The question is which of 8 crystals that contain indium has an effective hole mass of 0.17 mₑ, to within 0.02 mₑ. The effective hole mass is calculated for one candidate at a time with VASP at the mBJ level. Before these calculations, the structures were relaxed using PBEsol. From earlier work, the band gap is available for each of the candidates, and is collected in the following table.

| candidate | structure | band gap (eV) |
|---|---|---|
| Al2GaIn2N5 | R3m | 1.7 |
| InAlSb2 | P-4m2 | 1.2 |
| Al2GaInO6 | P-3m1 | 4.7 |
| YAlInN3 | P3m1 | 2.5 |
| Al3InSb2As2 | Pm | 1.3 |
| ScInN2 | R-3m | 2.8 |
| InBN2 | P-4m2 | 1.7 |
| GaInP2 | P-4m2 | 2.0 |

Among crystals that contain indium, a larger band gap has generally gone together with a larger effective hole mass in earlier results. The search makes use of this.

For Al2GaIn2N5, the first crystal calculated, the effective hole mass is 0.70 mₑ.

This is too high, so a crystal with a smaller band gap is taken next: InAlSb2, whose band gap is 1.2 eV. It gives 0.16 mₑ.

As the value lies within the tolerance of the target, this crystal is the one sought, found after two runs.